Among 11 crystals of four elements, the aim was to find one with a formation energy of −2.637 eV/atom within 0.100 eV/atom. The formation energy was calculated for one candidate at a time with PBEsol in VASP. The table below gives the mean nearest-neighbour distance for each candidate, as obtained in previous calculations.

| candidate | mean nearest-neighbour distance (Å) |
|---|---|
| CoNiW8Si2 (P422) | 2.48 |
| CrGe2Se2S (Immm) | 2.61 |
| YSc6InN8 (C2/m) | 2.23 |
| LiNdSO (P4/nmm) | 2.35 |
| AlGaIn4P6 (P3m1) | 2.45 |
| Cu2Ag3AuSn2 (Amm2) | 2.77 |
| Y2AlGaN4 (Cm) | 1.99 |
| BaSrMo2O8 (I-4) | 1.92 |
| La3TiAl2O9 (P4/mmm) | 2.05 |
| VInCd2O6 (C2/m) | 1.96 |
| TaCo2Ru2Mo (Imm2) | 2.52 |

Earlier results for crystals of four elements had shown a tendency for those with a larger mean nearest-neighbour distance to have a higher formation energy as well, and the search made use of this. The search began with VInCd2O6, which gave −1.624 eV/atom. Since the value exceeded the target, the next candidate had a smaller mean nearest-neighbour distance. This was BaSrMo2O8 (1.92 Å), which gave −2.632 eV/atom. This crystal was therefore the one sought, and the search ended.